At which share of Pb replaced by Sn does the band gap of CsPbF3 (cubic perovskite) reach 2.078 eV, within 0.060 eV? Answered by PBEsol calculations in GPAW 26.7.0. Choice of setting is restricted to 0, 25, 50, 75 and 100 %.

Start at 75 %, giving 1.513 eV. Too low, and the direction is not yet known, so a second run at 50 %: 1.754 eV. A straight line through the last two runs reaches the target near 16 %. The nearest available setting is 25 %, which gives 2.069 eV. This is within tolerance, and the search ends after three runs.

The table lists each run in sequence.

```
share replaced (%)  band gap (eV)
75                          1.513
50                          1.754
25                          2.069
```